The task is to find, among 13 crystals that contain antimony, the one with a Fermi velocity of 4.35 ×10⁵ m/s within 0.30 ×10⁵ m/s. Calculations with LDA in GPAW 26.7.0 treat the candidates one by one. For each candidate, the mean nearest-neighbour distance is already known from earlier calculations:

| candidate | mean nearest-neighbour distance (Å) |
|---|---|
| Tl2BiSb (P-4m2) | 2.8642 |
| Li2PdSb (F-43m) | 2.6972 |
| LaSb (rock salt) | 3.1991 |
| FeSb (NiAs type) | 2.5098 |
| AgAuSb2 (Cmmm) | 2.9080 |
| TiFeSb (half-Heusler) | 2.5102 |
| MnNiSb (half-Heusler) | 2.4874 |
| InBSb2 (P3m1) | 2.3975 |
| LuPd2Sb (Heusler) | 2.8493 |
| MgAuSb (half-Heusler) | 2.7668 |
| GaSb (rock salt) | 2.8217 |
| CoSb (NiAs type) | 2.5260 |
| B2SbN (P3m1) | 1.7641 |

In earlier results for crystals that contain antimony, the Fermi velocity is mostly higher when the mean nearest-neighbour distance is larger. The candidates are chosen with this in mind.

The first candidate is GaSb. Its Fermi velocity is 11.84 ×10⁵ m/s. Too high. A candidate with a smaller mean nearest-neighbour distance follows, namely B2SbN at 1.7641 Å, and yields 4.19 ×10⁵ m/s. This crystal meets the target of 4.35 ×10⁵ m/s, so no further candidate follows.